Which of 9 crystals of space group R-3m has a band gap of 0.637 eV, within 0.100 eV? To answer this, the band gap is computed for each candidate in turn, with HSEsol in VASP. Structural relaxation preceded these calculations and was performed with PBE. The following table gives the known mean atomic mass of every candidate.

```
candidate,mean atomic mass (u)
YAlN2,35.98
KYS2,48.03
CaMgS2,32.13
TiSn3S8,55.04
ScInN2,46.95
CsNaF2,48.47
ZnPbS2,84.17
Bi4Te3,174.10
PbSnS2,97.51
```

For crystals of space group R-3m, a higher mean atomic mass has in earlier results usually been accompanied by a smaller band gap. The next candidate was selected accordingly.

1. Starting with KYS2, the calculated value is 3.263 eV.
2. This result is too high, so a crystal with a higher mean atomic mass is taken next: PbSnS2, with 97.51 u. It gives 0.291 eV.
3. From the last two results, a linear estimate gives a mean atomic mass of roughly 91.75 u. The nearest remaining candidate, ZnPbS2, has 84.17 u and gives 0.678 eV.

This crystal is therefore the one sought.